## Control of the lattice parameter a of BaZrAl2O6 (R32) through the pressure

The aim was a lattice parameter a of 5.243 Å for BaZrAl2O6 (R32), within 0.005 Å, by varying the pressure. Calculations used PBEsol in VASP. Only 0, 3, 6 and 12 GPa are available as settings for the runs.

The run at 0 GPa gives 5.335 Å.

The current result is too high. Because pressure usually shortens the lattice parameters, the search moved to 6 GPa, which gave 5.285 Å.

From a straight line through the last two results, the target lies at about 11.0 GPa. At 12 GPa, the closest setting, the value is 5.242 Å.

At 12 GPa, the value of 5.242 Å meets the target of 5.243 Å.